# Which share of S replaced by Se gives ZrS2 (CdI2 type) the mean nearest-neighbour distance we want

The question here is at which share of S replaced by Se the mean nearest-neighbour distance of ZrS2 (CdI2 type) reaches 2.560 Å, within 0.003 Å. We answer it with MACE-MPA-0+D3(BJ) calculations in MACE 0.3.16. The available settings are 0, 25, 50, 75 and 100 %, and no others can be run.

Starting at 50 %, we get 2.587 Å.

That is too high, and from one run we cannot tell which way to go, so the second run is at 75 %. It gives 2.618 Å.

The last two runs, joined by a straight line, point to about 28 %. So we take 25 %, the closest available setting, which gives 2.569 Å.

Going further in the same direction, the run at 0 % gives 2.561 Å.

This falls inside the tolerance, so the search is finished.